**Search among crystals of space group R3m for a wanted minimum direct gap**

Among 12 crystals of space group R3m, we looked for a crystal with a minimum direct gap of 1.295 eV, within 0.100 eV. Each candidate was calculated separately with PBEsol in Quantum ESPRESSO. Structural relaxation had been carried out earlier with PBE, and the relaxed structures were used as given. The known mean atomic mass of each candidate is given below.

| candidate | mean atomic mass (u) |
|---|---|
| ScInN2 | 47 |
| SnPbTeSe | 133 |
| LiNbO3 | 30 |
| Y3Sc3GaN7 | 41 |
| Zr2SiGeO8 | 34 |
| Tl3SbTe3 | 160 |
| InBN2 | 38 |
| ScInCdO4 | 48 |
| Sc4In3N7 | 44 |
| AlInO3 | 38 |
| Mg5Te4S | 66 |
| GaIn3P4 | 67 |

The choice of the next candidate followed earlier results for crystals of space group R3m, in which a higher mean atomic mass was mostly accompanied by a smaller minimum direct gap. The first candidate was ScInCdO4, whose minimum direct gap came out at 1.157 eV. The value fell short of the target, so the search turned to a crystal with a lower mean atomic mass, Sc4In3N7 at 44 u. The result was 1.329 eV. With this result close enough to 1.295 eV, the search among the crystals was complete.